Which of these 10 crystals that contain aluminium has a formation energy of −1.937 eV/atom, give or take 0.060 eV/atom? We work through them one by one with LDA runs in CP2K. Each candidate's volume per atom is known from previous calculations and listed below.

| candidate | structure | volume per atom (Å³) |
|---|---|---|
| Y2Sc2AlInN6 | P2/m | 11.8 |
| Al4As3P | Pmm2 | 21.7 |
| TiAl2O5 | Cmcm | 9.9 |
| ScAlN2 | I4_1/amd | 9.6 |
| Al2PN | R3m | 14.6 |
| AlGa2N3 | Cm | 10.9 |
| Sc2AlGaN4 | Cm | 9.9 |
| Al4SbAsP2 | Pmm2 | 22.5 |
| AlGaCu2O4 | P2/m | 10.2 |
| AlGa3Sb4 | P3m1 | 27.9 |

For crystals that contain aluminium, past results show volume per atom and formation energy mostly rising together: a larger volume per atom, a higher formation energy. That steers the search. Run 1 is Y2Sc2AlInN6, and the formation energy comes out as −1.637 eV/atom. The last result is above the target, so the search moves to a smaller volume per atom. ScAlN2, with 9.6 Å³, gives −1.915 eV/atom. This is the crystal we were looking for, found after two runs.